Which of these 13 crystals that contain lanthanum has an elastic constant C33 of 120.0 GPa, within 10.0 GPa? To answer that, the candidates were calculated one at a time with PET-OMat-S in UPET.

Previous calculations provide the volume per atom of all candidates, as follows:

| candidate | volume per atom (Å³) |
|---|---|
| LaTiAl4 (P6/mmm) | 20.33 |
| LaScO3 (P-6m2) | 18.85 |
| LaZrTaO6 (P312) | 14.66 |
| LaLuS3 (P3m1) | 24.57 |
| NaLaSn2S6 (P4/mmm) | 25.27 |
| La3ScAl2O9 (P4/mmm) | 11.91 |
| Ca2LaFeO6 (R-3) | 13.65 |
| La2Al3Fe (R-3m) | 21.22 |
| LaHfN2 (P4/mmm) | 14.99 |
| La2BiSb (R-3m) | 36.03 |
| KLaTeS (R3m) | 34.22 |
| ThLaAg4 (P6/mmm) | 24.09 |
| NaLi2LaP2 (P-3m1) | 19.22 |

Among crystals that contain lanthanum, a larger volume per atom has mostly gone with a lower elastic constant C33 in earlier results. I used that to guide the choice.

The search begins with La3ScAl2O9. Its elastic constant C33 is 331.5 GPa. The result is above the target. I therefore moved to a crystal with a larger volume per atom, namely LaLuS3 (24.57 Å³), which gives 66.6 GPa. A linear estimate from the last two runs gives a volume per atom of roughly 22.02 Å³. The nearest crystal still available is La2Al3Fe (21.22 Å³), with a result of 120.8 GPa. This crystal is the answer, since its result is within the tolerance of the target.